**Which pressure gives PdPtSiGe (Pm) the wanted lattice parameter b**

At which pressure does PdPtSiGe (Pm) reach a lattice parameter b of 3.59 Å, to within 0.01 Å? This is settled by PET-OMat-S calculations run in UPET. Of all possible settings, only 0, 2.5, 5 and 10 GPa can be used in a run.

Run 1, at 10 GPa, comes out at 3.53 Å. Current result is too low, and pressure usually shortens the lattice parameters. That points to 5 GPa, which comes out at 3.57 Å. Fitting a straight line to the last pair of runs points to about 2.5 GPa. At 2.5 GPa, the nearest setting on offer, the result is 3.59 Å. Close enough to 3.59 Å. Done after three runs.